This report tracks a search among 10 point defects in crystals that contain selenium for a change in volume per atom of 5.08 % within 0.30 %, using r2SCAN+rVV10 in VASP, one candidate per run.

The table lists the distance to the site's neighbours of each candidate as obtained in earlier calculations.

\begin{tabular}{lrrr}
\hline
candidate & crystal structure & defect & mean distance to neighbours (Å) \\
\hline
Ge2SeS & Pm & 12.5\% As & 2.515 \\
SnSeS & P3m1 & Bi-doped, cell of 24 atoms & 2.730 \\
Nb2WMoSe8 & Pmm2 & Cl-doped, cell of 24 atoms & 2.576 \\
Sn3SeS5 & P3m1 & 20\% Sb & 3.035 \\
W2Mo2Se7S & P3m1 & Ta-doped, cell of 36 atoms & 2.564 \\
Ge4Se3S & Pm & 6.25\% Ga & 2.468 \\
NbMoTe2Se2 & P-6m2 & Br-doped, cell of 24 atoms & 2.600 \\
GeSe & Pnma & 25\% Pt & 2.445 \\
Mo2TeSe3 & Imm2 & 12.5\% Bi & 2.770 \\
GaInSe2 & P6\_3mc & Hg-doped, −1.5\% biaxial strain in the (0001) plane, cell of 32 atoms & 2.680 \\
\hline
\end{tabular}

Among point defects in crystals that contain selenium, a larger distance to the site's neighbours has mostly gone with a larger change in volume per atom in earlier results, and the choice follows this.

GeSe with 25% Pt comes first and gives -6.68 %. Below target. The next candidate, Sn3SeS5 with 20% Sb, has a larger distance to the site's neighbours of 3.035 Å and gives 4.96 %. With the target, 5.08 %, met, this is the crystal sought. The search ends after two runs.